Biaxial strain in the (0001) plane as a means of setting the minimum direct gap of Rb4TiPtBr12 (P-3m1)

The aim here is to find the biaxial strain in the (0001) plane for which Rb4TiPtBr12 (P-3m1) has a minimum direct gap of 1.344 eV, within 0.006 eV, using PBEsol calculations in GPAW. Runs are limited to -1.6, -0.8, 0, +0.8 and +1.6 %, and no intermediate settings are available.

Starting at -1.6 %, we obtain 1.246 eV. At the extreme setting used first, the value was too low. Settings on one side are therefore the only ones left, and -0.8 % was tried next. It gave 1.280 eV. A straight line through the last two runs reaches the target at about +0.71 %. The nearest available setting is +0.8 %, which gives 1.344 eV. This agrees with the target of 1.344 eV within the tolerance, and the search ends after three runs.